Searching crystals that contain nitrogen for a given mean nearest-neighbour distance

The task is to pick, from 10 crystals that contain nitrogen, a crystal whose mean nearest-neighbour distance is 2.19 Å, within 0.02 Å. The mean nearest-neighbour distance is computed with PET-OMat-S in UPET, one candidate after another.

The table below lists the mean atomic mass of each candidate, which is known in advance.

| candidate | structure | mean atomic mass (u) |
|---|---|---|
| SiGeN2 | I-42d | 32 |
| Sc2InN3 | I4/mmm | 41 |
| GaIn4As3N2 | R3m | 78 |
| TiMoN2 | R-3m | 43 |
| Ta2VN3 | P-6 | 76 |
| GaAl3N4 | Pm | 26 |
| Al3BP2N2 | Pm | 23 |
| SrHfN2 | R-3m | 74 |
| B2PN | R3m | 17 |
| LaLuN2 | P4/mmm | 85 |

Earlier results for crystals that contain nitrogen suggest that a higher mean atomic mass usually goes with a larger mean nearest-neighbour distance, and we use that to guide the choice.

I started with B2PN, whose mean nearest-neighbour distance comes out as 1.69 Å.

That falls short, so the next candidate is SrHfN2, with a higher mean atomic mass of 74 u. Its result is 2.36 Å.

Too high, so the next choice is Sc2InN3, whose mean atomic mass is lower at 41 u. The result is 2.24 Å.

A linear estimate based on the last two results points to a mean atomic mass of around 27 u. I took GaAl3N4, whose mean atomic mass of 26 u is closest, and got 1.91 Å.

That is too low, so the next candidate should have a higher mean atomic mass: SiGeN2, with 32 u. It gives 1.92 Å.

So the search stops here without a hit. From what we have computed and the rule we followed, the mean atomic mass of the wanted crystal should lie between 32 u and 41 u. None of the remaining untried candidates lies there, and the nearest value we found was 2.24 Å, for Sc2InN3.